You want to know which of 11 crystals that contain boron comes to a bulk modulus of 93.32 GPa, give or take 7.00 GPa. I work through them one at a time with PET-OMat-S in UPET.

Here is the volume per atom for each candidate, as known from earlier calculations.

| candidate | volume per atom (Å³) |
|---|---|
| MnCo2NiB2 (Cm) | 8.9 |
| AlB3P2N2 (P3m1) | 10.1 |
| CrWB8 (C2/m) | 8.1 |
| Fe5CoB6 (Amm2) | 7.9 |
| FeCoNi2B4 (Pmm2) | 7.9 |
| Fe3CoB4 (C222) | 7.9 |
| InBN2 (I-42d) | 9.8 |
| VB2 (P6/mmm) | 7.9 |
| ZrHf2BCN (Pc) | 12.9 |
| Al3GaB2Sb6 (P31m) | 26.0 |
| Ga2BAsP2 (I-4m2) | 18.3 |

Earlier results for crystals that contain boron show that those with a larger volume per atom mostly have a lower bulk modulus, and I use that to guide the choice.

First comes MnCo2NiB2. Its bulk modulus is 221.52 GPa. Since the result lies above the target, I pick Ga2BAsP2, whose volume per atom is larger at 18.3 Å³. It gives 89.71 GPa. That is within the tolerance, so this is the crystal the search was for.